Which of the 11 crystals of space group Pmm2 that contain niobium has a formation energy of 0.20 eV/atom, to within 0.03 eV/atom? The formation energy is calculated for one candidate at a time with PET-OMat-S in UPET. The candidates and their mean nearest-neighbour distance, as found in earlier calculations, are as follows.

| candidate | mean nearest-neighbour distance (Å) |
|---|---|
| NbCrN2 | 2.118 |
| TaNbIrRu5 | 2.754 |
| Ti2NbAl5 | 2.753 |
| NbNiSi2 | 2.416 |
| Sr2NbInS6 | 2.538 |
| TaNbCoRu5 | 2.703 |
| Sc2HfNbAg4 | 2.914 |
| YHf2Nb | 3.064 |
| ZrTi2NbSi4 | 2.624 |
| NbPtIrMo5 | 2.568 |
| Ta2Nb2CN2 | 2.184 |

The search draws on a trend seen in earlier results for crystals of space group Pmm2 that contain niobium, where a larger mean nearest-neighbour distance mostly comes with a higher formation energy. First, Ta2Nb2CN2 is calculated, giving -0.84 eV/atom. The result lies below the target. We therefore move to a larger mean nearest-neighbour distance and try Sc2HfNbAg4 (2.914 Å), which gives 0.01 eV/atom. Since the value is too low, YHf2Nb is tried next because of its larger mean nearest-neighbour distance of 3.064 Å. Its result is 0.22 eV/atom. This is the crystal the search was looking for, so it ends here.